The aim is to find the strain along [110] under uniaxial stress at which the minimum direct gap of ZrO2 (P4_2/nmc) equals 6.822 eV to within 0.010 eV. I use PBE0@PBE calculations carried out with GPAW. All structures were relaxed with PBEsol prior to the calculations reported here. I could only run calculations at 0, +1, +2 and +3 %, so the answer is restricted to these settings.

I begin at 0 %, where I find 6.901 eV.

My first result, obtained at one limit of the settings, exceeded the target. With only one direction left to explore, I ran +1 % next and obtained 6.822 eV.

This matches the target of 6.822 eV within the tolerance, so I stopped the search after two runs.